Task: find the share of Se replaced by Te at which the volume per atom of LiAlSe2 (I-42d) reaches 24.22 Å³, within 0.30 Å³. Calculations with PET-OMAD-S in UPET 0.3.1. Runs are available only at 0, 25, 75 and 100 %.

The first calculation, at 0 %, gives 22.89 Å³. Result of the first run is below the target. That run already sat at the limit of the range, so the search can only move one way. 25 % gives 24.40 Å³. That meets the tolerance. No further runs needed.